The maximum zone-centre phonon frequency without LO shift of 14 crystals that contain sulfur is to be calculated with SevenNet-0 in SevenNet, one candidate at a time, until one meets 412.27 cm⁻¹ within 9.00 cm⁻¹. The volume per atom of each candidate is known from earlier calculations and is listed in the following table.

```json
[
  {"candidate": "La2CuS4 (I4/mmm)", "volume per atom (Å³)": 21.864},
  {"candidate": "Nb2PbS (Imm2)", "volume per atom (Å³)": 19.365},
  {"candidate": "La2HfCuS6 (Fm-3m)", "volume per atom (Å³)": 21.887},
  {"candidate": "CaZn6CdS8 (P-42m)", "volume per atom (Å³)": 22.201},
  {"candidate": "MoSnS4 (Imma)", "volume per atom (Å³)": 22.641},
  {"candidate": "Zn2Be2SeS3 (P3m1)", "volume per atom (Å³)": 18.164},
  {"candidate": "ZnHg2S3 (P3m1)", "volume per atom (Å³)": 24.689},
  {"candidate": "NiPt3S4 (Pmmm)", "volume per atom (Å³)": 18.380},
  {"candidate": "Ba3SO2 (I4/mmm)", "volume per atom (Å³)": 26.542},
  {"candidate": "In2SeS (Pmn2_1)", "volume per atom (Å³)": 26.912},
  {"candidate": "Sr6CSN2 (P4/mmm)", "volume per atom (Å³)": 25.703},
  {"candidate": "HfTi3S8 (P-4m2)", "volume per atom (Å³)": 18.399},
  {"candidate": "GaTlTeS (Fmmm)", "volume per atom (Å³)": 28.253},
  {"candidate": "Rb2S (antifluorite)", "volume per atom (Å³)": 40.138}
]
```

For crystals that contain sulfur, earlier results indicate that the maximum zone-centre phonon frequency without LO shift is mostly lower where the volume per atom is larger, and the search made use of this.

The search starts with Nb2PbS, for which the maximum zone-centre phonon frequency without LO shift is 395.66 cm⁻¹.

The result is below the target, so HfTi3S8, with a smaller volume per atom of 18.399 Å³, is calculated next and gives 320.81 cm⁻¹.

The result for HfTi3S8 runs against the rule of thumb and away from the target, indicating that the volume per atom does not fully determine it. The search proceeds. With the result too low, the search moves to Zn2Be2SeS3, whose volume per atom of 18.164 Å³ is smaller, and obtains 589.11 cm⁻¹.

To bring the result down, we choose a crystal with a larger volume per atom, NiPt3S4 at 18.380 Å³, which gives 411.95 cm⁻¹.

This crystal therefore meets the target of 412.27 cm⁻¹, which completes the search after four runs.